## Crystals that contain oxygen: search by effective electron mass

This search goes through 8 crystals that contain oxygen until one reaches an effective electron mass of 0.575 mₑ within 0.009 mₑ. Calculations use revPBE+D3(BJ) in Quantum ESPRESSO, one candidate at a time.

The table lists the minimum direct gap of each candidate, taken from earlier calculations.

<table>
<tr><th>candidate</th><th>minimum direct gap (eV)</th></tr>
<tr><td>MgZnO2 (R-3m)</td><td>2.387</td></tr>
<tr><td>BaO (rock salt)</td><td>2.179</td></tr>
<tr><td>MgO (rock salt)</td><td>5.009</td></tr>
<tr><td>MgGeO3 (P4mm)</td><td>2.605</td></tr>
<tr><td>SrO (rock salt)</td><td>3.510</td></tr>
<tr><td>KBiO2 (P4mm)</td><td>1.095</td></tr>
<tr><td>CaO (rock salt)</td><td>4.114</td></tr>
<tr><td>SiGeO4 (Cmmm)</td><td>3.103</td></tr>
</table>

For crystals that contain oxygen, earlier results link a larger minimum direct gap to a larger effective electron mass in most cases. This trend guides which candidate is tried next.

Starting with SrO, we obtain an effective electron mass of 0.525 mₑ.

The value falls short. CaO, with a larger minimum direct gap of 4.114 eV, is tried next and gives 0.573 mₑ.

This is the crystal the search was looking for.